Which of 10 crystals of three elements has a linear thermal expansion coefficient at 300 K of 5.8 ×10⁻⁶/K, within 0.6 ×10⁻⁶/K? The linear thermal expansion coefficient at 300 K is calculated for one candidate at a time with PET-OMAD-S in UPET. The formation energy of each candidate has been calculated before. The table that follows reports these results.

| candidate | structure | formation energy (eV/atom) |
|---|---|---|
| Ga3BP4 | P-43m | -0.29 |
| In3As2P | I-4m2 | -0.20 |
| B3PN2 | I-4m2 | -0.63 |
| Hf2TaC3 | P-3m1 | -0.95 |
| LaSn2Pb | P4/mmm | -0.51 |
| Cd2HgS3 | P3m1 | -0.48 |
| HfAlPd2 | P6_3/mmc | -0.85 |
| Ga3AsP2 | I-4m2 | -0.37 |
| Mg5Se4S | Immm | -1.30 |
| Rb6TeSe2 | Immm | -1.03 |

Among crystals of three elements, a higher formation energy has in earlier results mostly gone together with a smaller linear thermal expansion coefficient at 300 K. The search draws on this tendency.

1. For In3As2P, the first candidate, the calculation yields 5.1 ×10⁻⁶/K.
2. The value lies below the target. A lower formation energy is called for, and Ga3BP4, at -0.29 eV/atom, gives 4.2 ×10⁻⁶/K.
3. Against the rule of thumb, Ga3BP4 lies further from the target than before. The formation energy is therefore not the only influence. The search goes on. The next candidate, Ga3AsP2, has a lower formation energy of -0.37 eV/atom, since the last result was too low. It gives 5.4 ×10⁻⁶/K.

The tolerance is satisfied. The search ends with this crystal.